# Tuning the density of MgZnHg2O4 (Pmmm) by pressure

We want the pressure at which MgZnHg2O4 (Pmmm) has a density of 9.520 g/cm³, with a tolerance of 0.040 g/cm³. Each run is an r2SCAN calculation in VASP 6.6.1. Only the following settings can be used in a run: 0, 4, 8 and 16 GPa.

We start at 4 GPa. The result is 9.423 g/cm³. The next run uses 16 GPa and gives 10.024 g/cm³. This choice follows from two facts: the value so far is too low, and pressure raises the density. The results at 4 GPa and 16 GPa enclose the target. A run at 8 GPa, between them, gives 9.638 g/cm³. No available setting meets the tolerance. The settings 4 GPa and 8 GPa are neighbours, and the target of 9.520 g/cm³ falls between their results. Of these, 4 GPa comes closest, with 9.423 g/cm³. Linear interpolation between them places the target at about 5.8 GPa.